This search uses vdW-DF-cx in SIESTA 5.4.2 to find out at which biaxial strain in the (110) plane the mean nearest-neighbour distance of LaIrSi3 (I4mm) comes to 2.538 Å, within 0.002 Å. The available settings are limited to -2.25, -1.5, -0.75 and 0 %.

At 0 %, the first result is 2.543 Å. The current value is too high. It is known that stretching a crystal usually moves its atoms apart, so -0.75 % is the sensible next setting. It gives 2.534 Å. This one has no exact answer. -0.75 % and 0 % sit next to each other and their results enclose 2.538 Å, but both are outside the tolerance. -0.75 % gives the closest value, 2.534 Å. Drawing a straight line between the two results, the target would be reached at around -0.42 %.